# Worked example: choosing from crystals that contain indium by Young's modulus

The task is to find, among 12 crystals that contain indium, a crystal whose Young's modulus is 161.43 GPa within 4.00 GPa. Each candidate is calculated in turn with MACE-MPA-0+D3(BJ), using MACE 0.3.16.

Earlier calculations have provided the formation energy for every candidate. These are collected in the following table.

```json
[
  {"candidate": "MgSc3HfIn3O12", "structure": "C2", "formation energy (eV/atom)": -2.74},
  {"candidate": "InP", "structure": "wurtzite", "formation energy (eV/atom)": -0.17},
  {"candidate": "AlGaIn3P5", "structure": "Pm", "formation energy (eV/atom)": -0.28},
  {"candidate": "GaIn4As5", "structure": "R3m", "formation energy (eV/atom)": -0.19},
  {"candidate": "Mg2Zn4Ga3InO12", "structure": "Pm", "formation energy (eV/atom)": -1.93},
  {"candidate": "In2AsP", "structure": "R3m", "formation energy (eV/atom)": -0.18},
  {"candidate": "AlIn2Si3C3N3", "structure": "P31m", "formation energy (eV/atom)": -0.40},
  {"candidate": "AlInCdO4", "structure": "R3m", "formation energy (eV/atom)": -2.09},
  {"candidate": "In5SbAs4", "structure": "R3m", "formation energy (eV/atom)": -0.14},
  {"candidate": "Zn2AlGa2InO8", "structure": "Cm", "formation energy (eV/atom)": -2.08},
  {"candidate": "Ga2In8As8PN", "structure": "C2", "formation energy (eV/atom)": -0.14},
  {"candidate": "Ga3In5S8", "structure": "P3m1", "formation energy (eV/atom)": -0.63}
]
```

Among crystals that contain indium, a higher formation energy has mostly gone with a lower Young's modulus in earlier results, and this guides which candidate to try. Take In5SbAs4 first. Its calculated Young's modulus is 49.02 GPa. To bring the value up, we move to Zn2AlGa2InO8, whose formation energy of −2.08 eV/atom is lower. Its result is 161.12 GPa. This crystal is therefore the one we wanted, found after two runs.